Among 10 films that contain nickel, the task is to identify a crystal whose work function equals 3.79 eV within 0.04 eV. Each candidate in turn is calculated with PBE in VASP 6.6.1.

Earlier calculations give the mean nearest-neighbour distance for each candidate, as shown in the following table.

| candidate | crystal structure | film | mean nearest-neighbour distance (Å) |
|---|---|---|---|
| InNiAuSn(11-20) | P3m1 | 8.4 Å | 2.60 |
| AlNiCu(11-20) | P3m1 | 4.0 Å | 2.43 |
| Ni2Si(100) | Pnma | 7.5 Å | 2.31 |
| Co3NiSi4(001) | – | 9 Å, Ni at the surface | 2.31 |
| In2Ni3Sb2(001) | C2/m | 15.4 Å | 2.59 |
| ZrTiNi2Si4(100) | – | 8 Å, Zr at the surface | 2.41 |
| CoNiSi4(100) | P4/nmm | 5.7 Å | 2.31 |
| Ni2SiGe(110) | Pmm2 | 11.4 Å | 2.35 |
| LuY2Ni3Sb3(11-20) | P3m1 | 6.7 Å | 2.65 |
| LaZnNi(10-10) | P-62m | 12.6 Å | 2.71 |

The choice was guided by a trend seen in earlier results for films that contain nickel, namely that a larger mean nearest-neighbour distance mostly comes with a smaller work function.

The first candidate is CoNiSi4(100), and its work function comes out as 4.86 eV. The value exceeds the target, and the search therefore moves to a larger mean nearest-neighbour distance. For In2Ni3Sb2(001), with a mean nearest-neighbour distance of 2.59 Å, the result is 4.39 eV. Since the result lies above the target, the next candidate should have a larger mean nearest-neighbour distance. This is LaZnNi(10-10), with 2.71 Å, and its calculation gives 2.72 eV. A straight line through the last two results puts the target at a mean nearest-neighbour distance of about 2.63 Å. Of the remaining candidates, LuY2Ni3Sb3(11-20) comes nearest, with 2.65 Å, and it gives 3.77 eV. With 3.77 eV, LuY2Ni3Sb3(11-20) meets the target of 3.79 eV, and the search ends after four runs.